## A screen of films with (110) faces that contain selenium for a target electron affinity

Among 11 films with (110) faces that contain selenium, one with an electron affinity of 3.69 eV is sought. The tolerance is 0.05 eV. Calculations run one by one with GPAW and LDA. Before these calculations, all structures were relaxed with PBEsol.

Earlier calculations give the band gap of each candidate. The table lists these values.

\begin{tabular}{lrrr}
\hline
candidate & crystal structure & film & band gap (eV) \\
\hline
ZnSe(110) & – & 8 Å, Se at the surface & 1.86 \\
Cd2SeS(110) & P4/mmm & 5.5 Å & 0.51 \\
GaCuSe2(110) & I-42d & 4.0 Å & 1.83 \\
LiInSe2(110) & I-42d & 8.4 Å & 1.74 \\
GeSe2(110) & Pa-3 & 9.6 Å & 0.49 \\
Hf3Sn3Se2S10(110) & – & 8 Å, Se at the surface & 0.66 \\
AlCuSe2(110) & I-42d & 3.9 Å & 2.40 \\
Hg5Te3Se2(110) & – & 12 Å, Se at the surface & 0.22 \\
Zn2SeS(110) & – & 8 Å, S at the surface & 1.86 \\
CdSe(110) & zinc blende & 8.6 Å & 1.23 \\
SnSe(110) & rock salt & 12.6 Å & 0.32 \\
\hline
\end{tabular}

This search draws on earlier results for films with (110) faces that contain selenium. In those, the electron affinity was mostly smaller when the band gap was larger. The next candidate is chosen accordingly.

First, GeSe2(110) is calculated. It gives 4.26 eV.

This is above the target. The next candidate should have a larger band gap. The choice is CdSe(110) (1.23 eV), which gives 4.67 eV.

The calculation for CdSe(110) did not bring the target closer. Clearly the band gap does not decide alone. The search continues. Since the value is too high, I pick AlCuSe2(110), whose band gap is larger at 2.40 eV. Result: 3.66 eV.

This crystal is the one that was looked for.